The formation energy of PdPt3Bi8 (R-3) as a function of share of Bi replaced by Sb, and where it meets the target

We want to find the share of Bi replaced by Sb at which PdPt3Bi8 (R-3) has a formation energy of -0.25 eV/atom, within 0.01 eV/atom. The runs are done with PBE, using VASP. It is worth stating the constraint explicitly: the only settings available for runs are 0, 12.5, 62.5, 87.5 and 100 %.

The first calculation is done at 87.5 %. It gives -0.40 eV/atom. That is too low, and from one run we cannot tell which way to go. So we try 12.5 % as well, which gives -0.25 eV/atom. That meets the tolerance, and we can stop after two runs.